**Setting the longitudinal speed of sound of GaN (wurtzite) by strain along [0001] under uniaxial stress**

At which strain along [0001] under uniaxial stress does the longitudinal speed of sound of GaN (wurtzite) reach 7.404 km/s, within 0.006 km/s? Calculations with PBEsol in Quantum ESPRESSO are used to find out. For this, the options are -1.6, -0.8, 0, +0.8 and +1.6 %, with nothing outside that list.

We start at 0 %, which gives 7.376 km/s. Since the result is below the target and one run cannot show the way, the next run is at +1.6 %. It comes out at 7.312 km/s. A linear estimate from the last two runs points to about -0.70 %. The closest setting we can use is -0.8 %, and it gives 7.401 km/s. Close enough to 7.404 km/s, so no further runs are needed.